Target: a volume per atom of 15.20 Å³ for Cd3Ni4Ge3 (P2/m), give or take 0.08 Å³. The setting to find is the pressure. Calculations are done with PBEsol in SIESTA. The available settings are 0, 5, 10, 15 and 20 GPa. There are no runs at any other setting.

The first run is at 20 GPa and gives 13.54 Å³. Current value: too low. The physics says that pressure lowers the volume per atom, so the next setting is 15 GPa, and it yields 13.86 Å³.

Draw a straight line through the last two points: it hits the target near -5.9 GPa. We take 0 GPa, the closest setting, and get 15.15 Å³. That is close enough to 15.20 Å³, within the tolerance, so the search ends after three runs.

The table lists every run described above, in the order in which they were made.

\begin{tabular}{lr}
\hline
pressure (GPa) & volume per atom (Å³) \\
\hline
20 & 13.54 \\
15 & 13.86 \\
0 & 15.15 \\
\hline
\end{tabular}